**Setting the birefringence of MgSiO3 (R3c) by varying the biaxial strain in the (0001) plane**

The aim here is to find the biaxial strain in the (0001) plane at which the birefringence of MgSiO3 (R3c) comes to 0.0327, within 0.0020. Each step is a PBE calculation run in VASP. Calculations are available only at -2.4, -1.2, 0, +1.2 and +2.4 %, so the answer has to be one of these settings.

Starting at 0 %, we find 0.0109. The value is below the target. With only one point we cannot tell the direction, so we try −1.2 % as well, which gives 0.0191. Fitting a straight line to the last two runs puts the target at about −3.2 %. We take −2.4 %, as close as we can get, and find 0.0329. The result is therefore acceptable and no further runs are needed.

The runs described above are listed below in the order in which they were carried out.

| strain (%) | birefringence, extraordinary less ordinary index |
|---|---|
| 0 | 0.0109 |
| −1.2 | 0.0191 |
| −2.4 | 0.0329 |